Task: find the pressure that brings the lattice parameter a of CaSn2PbO6 (P4/mmm) to 3.9874 Å (tolerance 0.0050 Å). Method: PET-MAD-S 1.6, program: UPET 0.3.1. Admissible settings: 0, 4, 8, 12 and 16 GPa. No intermediate values can be computed.

Starting at 12 GPa gives 3.9628 Å.

The last result is too low, and pressure usually shortens the lattice parameters. Accordingly, 8 GPa is tried next. It yields 3.9876 Å.

The result lies within the tolerance, and the search stops here, after two runs.